In this part we want to find the pressure at which the lattice parameter a of NiPdPt2Ge4 (Pm) reaches 5.673 Å, within 0.003 Å. To answer this we ran calculations with PBE in GPAW 26.7.0. Our choice was restricted to the settings we could actually run, which were 0, 1.5, 3, 4.5 and 6 GPa.

We started at 0 GPa and got 5.688 Å.
Our current value is too high. From physics we expect that pressure usually shortens the lattice parameters. Following that, we chose 3 GPa, and it gave 5.657 Å.
A linear estimate based on the last two runs gives about 1.5 GPa. We ran 1.5 GPa, as close to that as possible, and obtained 5.672 Å.
This meets the target of 5.673 Å within the tolerance, which ends the search.